Calculations with WC, performed with SIESTA, are used to establish at which pressure the lattice parameter c of Ta3VO10 (Pm) comes to 7.56 Å within 0.01 Å. The settings open to calculation are restricted to 0, 3, 6 and 9 GPa.

The starting point is 0 GPa, for which 7.62 Å is found.

Because the current result is too high and pressure usually shortens the lattice parameters, the search proceeds to 6 GPa. The value found there is 7.50 Å.

A straight line drawn through the last two points meets the target at about 3.0 GPa. The next run is carried out at the nearest available setting, 3 GPa, with the result 7.56 Å.

The deviation from the target of 7.56 Å is within the tolerance, so the search stops here, after three runs in all.

A summary of every run described so far is provided below, with the runs listed in the order in which they were made.

| pressure (GPa) | c (Å) |
|---|---|
| 0 | 7.62 |
| 6 | 7.50 |
| 3 | 7.56 |